The aim was a Fermi velocity of 3.010 ×10⁵ m/s for TiCu (WC type), with a tolerance of 0.010 ×10⁵ m/s, reached by varying the pressure. All runs were done in FLEUR MaX-R8.1 at the PBE level. The calculations used structures previously relaxed with PBEsol. Runs were available for 0, 2.5, 5, 7.5 and 10 GPa, and only for these.

Starting at 0 GPa, the calculation returned 2.931 ×10⁵ m/s.

The value from the first run was too low. That run had used an extreme setting, so all remaining settings lay on one side of it, and 2.5 GPa came next, giving 3.006 ×10⁵ m/s. The search ended here, since the result was within the tolerance.